We have 10 single layers that contain sulfur and want one whose effective hole mass is 0.304 mₑ, give or take 0.008 mₑ. The effective hole mass is calculated with VASP at the PBEsol level, one crystal at a time.

The table below lists the minimum direct gap of each candidate, taken from earlier calculations.

\begin{tabular}{lr}
\hline
candidate & minimum direct gap (eV) \\
\hline
GaSBr & 1.52 \\
Pb3SO6 & 2.79 \\
Sb2Te2S & 0.85 \\
CdBiS2Cl & 1.26 \\
Ta2BiSbS4O4 & 2.13 \\
Ga2Sb2Te2SeS3 & 0.69 \\
Ta2BiAsS4O4 & 2.21 \\
YSnSbS4 & 0.98 \\
Ti2Se3S & 0.38 \\
Zr3HfSe6S2 & 0.36 \\
\hline
\end{tabular}

Among single layers that contain sulfur, a larger minimum direct gap has mostly gone with a larger effective hole mass in earlier results, and this helps us decide what to try next.

The search starts with Ga2Sb2Te2SeS3, for which we obtain 0.243 mₑ. The result is below the target, so the next candidate should have a larger minimum direct gap. We choose YSnSbS4, with 0.98 eV, and get 0.302 mₑ. That falls within the tolerance, so the search among the crystals is complete.